## Li (bcc): setting the lattice parameter a by means of the pressure

The question is at which pressure the lattice parameter a of Li (bcc) reaches 3.442 Å, within 0.020 Å. Calculations with r2SCAN in GPAW provide the answer. Calculations are available only at 0, 1, 2 and 3 GPa, so the search is confined to these settings.

The value obtained at 0 GPa, the starting point, is 3.484 Å. Because pressure usually shortens the lattice parameters, a result that is too high points to the side of the range where 2 GPa lies, and the run at that setting gave 3.344 Å. A linear estimate based on the two most recent runs places the target near 0.6 GPa, so the next calculation is made at 1 GPa, the closest available setting. It yields 3.407 Å. Between 0 GPa and 1 GPa, two adjacent settings among those available, the result passes through the target of 3.442 Å without either one falling within the tolerance. Of these, 1 GPa is closer, at 3.407 Å, and linear interpolation suggests the target would be met at about 0.5 GPa.

The runs described above are listed in the following table in the order in which they were carried out.

\begin{tabular}{lr}
\hline
pressure (GPa) & a (Å) \\
\hline
0 & 3.484 \\
2 & 3.344 \\
1 & 3.407 \\
\hline
\end{tabular}